**Screening crystals that contain tin by minimum direct gap**

The question is which of 16 crystals that contain tin has a minimum direct gap of 3.13 eV, within 0.10 eV. The minimum direct gap is calculated with SCAN in VASP, one candidate at a time. Geometries were taken from an r2SCAN relaxation done beforehand. For every candidate, the mean atomic mass is already available. The list follows.

| candidate | mean atomic mass (u) |
|---|---|
| NaLaSn2O6 (P4/mmm) | 49.5 |
| Si3Sn9O16 (C222) | 50.3 |
| SrTi2SnO6 (Amm2) | 39.8 |
| HfSn2Pb3O9 (Cmmm) | 78.8 |
| Si4GeSn (P3m1) | 50.6 |
| HfCd4SnO8 (P2/m) | 62.5 |
| Sn8Pb2Te5Se5 (Cm) | 119.8 |
| ZnSi2SnO6 (C2/c) | 33.6 |
| Si7Sn (Cm) | 39.4 |
| SiSn6O8 (F-43m) | 57.9 |
| Mg2SnF6 (P-62m) | 31.3 |
| SiGeSnTe6 (Cc) | 109.4 |
| Si2GeSnO8 (Pmmm) | 31.3 |
| Ti4PdPt3Sn4 (P-43m) | 113.2 |
| Hf3SnO8 (P-4m2) | 65.2 |
| SrAlSnH (P3m1) | 58.6 |

Among crystals that contain tin, a higher mean atomic mass usually goes with a smaller minimum direct gap. The search uses this to pick the next candidate.

Candidate one is Mg2SnF6. Its calculated minimum direct gap is 4.63 eV. The value is too high. The next crystal, Hf3SnO8, has a higher mean atomic mass of 65.2 u. The result is 3.26 eV. This lies above the target. Next is SiGeSnTe6, whose mean atomic mass is higher, at 109.4 u. Its result is 0.63 eV. The value is too low. The next crystal, HfSn2Pb3O9, has a lower mean atomic mass of 78.8 u. The result is 3.04 eV. The result is within the tolerance of the target. This crystal is the answer, found after four runs.